For 14 crystals that contain aluminium, the transverse speed of sound is computed candidate by candidate with MACE-MPA-0 in MACE 0.3.16 until one reaches 1.845 km/s within 0.100 km/s. The mean atomic mass of each candidate is known beforehand and listed below.

| candidate | mean atomic mass (u) |
|---|---|
| AlGa6InO12 (P1) | 38 |
| AlInCd2O5 (P6_3/mmc) | 50 |
| Al2Ga5As5P2 (R3m) | 60 |
| AlInC3N6 (R3c) | 24 |
| Sc3AlIn3N7 (Cm) | 43 |
| AlInO3 (C2/m) | 38 |
| YSc2AlN4 (P2/m) | 33 |
| Ba2AlOsS6 (Fm-3m) | 68 |
| TaAl3 (I4/mmm) | 65 |
| Al3GaIn2N6 (Cm) | 39 |
| Ca2AlAgTe4 (I-42m) | 91 |
| AlAg6Sb (Pmm2) | 99 |
| AlGaIn2Sb4 (Pmm2) | 102 |
| AlIn2N3 (Cmc2_1) | 50 |

Among crystals that contain aluminium, previous calculations indicate that those with a higher mean atomic mass mostly have a lower transverse speed of sound, which is used to select the next candidate.

Initial candidate: AlIn2N3, with 3.300 km/s. This is above the target, so the next candidate has a higher mean atomic mass: Ca2AlAgTe4, with a mean atomic mass of 91 u. It gives 1.322 km/s. The last value lies below the target. Moving to a lower mean atomic mass, Ba2AlOsS6 (68 u) is calculated, and 1.884 km/s is obtained. The crystal therefore matches the target of 1.845 km/s within tolerance, after three runs.